This search goes through 11 crystals that contain zirconium to find one with a band gap of 4.6 eV, within 0.1 eV. The band gap is calculated with PBE in Quantum ESPRESSO 7.5, one candidate at a time.

Here is the mean nearest-neighbour distance of every candidate, taken from earlier calculations:

| candidate | structure | mean nearest-neighbour distance (Å) |
|---|---|---|
| MgZrTa2O8 | Cm | 1.954 |
| Zr2Si3GeN8 | C2/m | 1.890 |
| La2ZrPbO6 | R-3 | 2.217 |
| Zr6Ga2Co | P-62m | 2.771 |
| ZrGe3O8 | Amm2 | 1.875 |
| ZrSiO4 | I4_1/amd | 1.725 |
| Zr4ZnAg | Cmmm | 2.989 |
| BaSrZr2S6 | P-6m2 | 2.732 |
| Zr3Si3N8 | P-6 | 1.843 |
| Zr2Fe3Ge | P6_3/mmc | 2.606 |
| Zr2Hf4NbN7 | C2/m | 2.235 |

For crystals that contain zirconium, earlier results show a common pattern: when the mean nearest-neighbour distance is larger, the band gap is mostly smaller. Let's use that to pick candidates.

To start, we calculate MgZrTa2O8 and obtain 3.3 eV. This is too low, so a crystal with a smaller mean nearest-neighbour distance is taken next: Zr3Si3N8, with 1.843 Å. It gives 2.1 eV. Contrary to expectation, Zr3Si3N8 moved the result away from the target. The mean nearest-neighbour distance alone does not decide the outcome, and the search goes on. Because the result is too low, we choose ZrSiO4, whose mean nearest-neighbour distance of 1.725 Å is smaller. Its result is 4.6 eV. This is the crystal we were looking for, so the search is finished.